Volume per atom as a selection criterion for crystals that contain strontium

From a set of 10 crystals that contain strontium, a crystal with a volume per atom of 14.2 Å³, allowing a deviation of 0.4 Å³, is to be found. Each candidate is calculated individually in SIESTA at the vdW-DF-C09 level. Known values of the mean atomic mass for the candidates are collected in the table below.

```
candidate                  mean atomic mass (u)
SrHfO3 (cubic perovskite)                 62.82
Sr4Ca4GeSn3 (Pm)                          78.30
Sr2HfTiO6 (Fm-3m)                         49.76
Sr3Li4PbN4 (I-42m)                        46.15
Sr3CaZn2W2O12 (P1)                        49.67
SrTi2SnO6 (P4/mmm)                        39.81
SrHfPt2 (Amm2)                           164.07
SrRuO3 (cubic perovskite)                 47.34
SrZrO3 (cubic perovskite)                 45.37
SrTiO3 (cubic perovskite)                 36.70
```

Among crystals that contain strontium, earlier results show that the volume per atom is mostly larger where the mean atomic mass is higher. The candidates are chosen with this in mind.

The first candidate is Sr3Li4PbN4, for which a volume per atom of 17.8 Å³ is obtained. A lower mean atomic mass is sought in the next candidate because the last result lies above the target. This leads to SrTiO3, with 36.70 u, which gives 11.9 Å³. A linear estimate from the last two results places the target near a mean atomic mass of 40.38 u. The closest remaining candidate is SrTi2SnO6, at 39.81 u, which yields 11.9 Å³. This result is below the target, so a crystal with a higher mean atomic mass is taken next: SrZrO3, whose mean atomic mass is 45.37 u. It gives 14.2 Å³. This crystal is therefore accepted as the one looked for, and the search is concluded.